Crystals of space group P6_3mc screened by band gap

We search 10 crystals of space group P6_3mc for a crystal whose band gap is 2.15 eV to within 0.09 eV. Each candidate is calculated separately with PBEsol, using PySCF 2.15.1. All calculations start from structures previously relaxed with r2SCAN. The mean atomic mass of each candidate is already known and is listed below.

| candidate | mean atomic mass (u) |
|---|---|
| Cd2SeS | 83.96 |
| Si2SnC3 | 35.15 |
| Cd3TeSe2 | 103.80 |
| GeSn3C2 | 75.46 |
| H4NF | 6.17 |
| SiC | 20.05 |
| Si2GeC3 | 27.47 |
| YAuGe | 119.50 |
| Si2PbC3 | 49.90 |
| YAuSn | 134.86 |

We can use a trend from earlier results for crystals of space group P6_3mc: those with a higher mean atomic mass mostly show a smaller band gap.

Starting with GeSn3C2, we obtain 0.00 eV. The result lies below the target, so we pick Si2SnC3, whose mean atomic mass of 35.15 u is lower. Its result is 1.10 eV. The result is too low. Going to a lower mean atomic mass leads us to SiC (mean atomic mass 20.05 u), with a result of 2.28 eV. A linear estimate from the last two results places the target near a mean atomic mass of 21.71 u. The nearest remaining candidate is Si2GeC3 (27.47 u), which yields 1.79 eV. After four runs, we stop the search without having found the crystal we were looking for. The rule we followed, together with the values obtained so far, places the wanted mean atomic mass between 20.05 u and 27.47 u. No candidate left on the list lies in that interval. The nearest value we obtained was 2.28 eV, for SiC.